The target was an estimated Vickers hardness of 5.33 GPa, within 0.08 GPa, for Al2Ga3As4P (Cm), to be reached by choosing the share of As replaced by Sb. The calculations were done with PET-OMat-S in UPET 0.3.1. The settings open to the runs were limited to 0, 25, 50, 75 and 100 %.

At 75 %, the first result was 4.98 GPa. Since the result was too low and a single run did not show the direction, 50 % was tried next. The value there was 5.32 GPa. That value was close enough to 5.33 GPa, and the search stopped there, having taken two runs.